On the share of Si replaced by Sn at which Si2GeN4 (P2_1/m) attains a prescribed mean nearest-neighbour distance

Calculations with MACE 0.3.16, using MACE-MPA-0+D3(BJ), are employed to determine the share of Si replaced by Sn at which the mean nearest-neighbour distance of Si2GeN4 (P2_1/m) equals 1.8638 Å to within 0.0090 Å. Calculations are, however, available only at 0, 25, 50, 75 and 100 %, so the answer must be drawn from these settings alone.

At 0 %, the calculation yields 1.7463 Å. At the extreme setting tried first, the value came out too low. This leaves only the settings on one side of it, and of these 50 % is the next to be tried, yielding 1.8021 Å. Continuing in the same direction to 75 %, one obtains 1.8645 Å. The target of 1.8638 Å is thereby met to within the tolerance, and the search stops here.

For reference, every run is gathered in the following table, arranged in the order in which it was made.

```
share replaced (%)  mean nearest-neighbour distance (Å)
0                                                1.7463
50                                               1.8021
75                                               1.8645
```